Calculations with PET-OMat-S in UPET 0.3.1 serve to locate the strain along [001] under uniaxial stress at which HfTaNbN3 (Imm2) reaches a density of 12.116 g/cm³, within 0.010 g/cm³. Runs are possible at 0, +1.2, +2.4 and +3.6 % only, so the answer has to be one of these settings.

At 0 %, the first run yields 12.201 g/cm³. So far the result is too high, and because stretching a crystal usually lowers its density, the search moves to +1.2 %. There the calculation gives 12.146 g/cm³. According to a straight line through the two latest runs, the target should be met near +1.9 %. The nearest setting, +2.4 %, gives 12.090 g/cm³. Since the target of 12.116 g/cm³ falls between the results for +1.2 % and +2.4 %, and no setting lies between these two, no run can meet the tolerance. Setting +2.4 % gives the closest value, 12.090 g/cm³. Interpolating linearly, the target would be reached at about +1.8 %.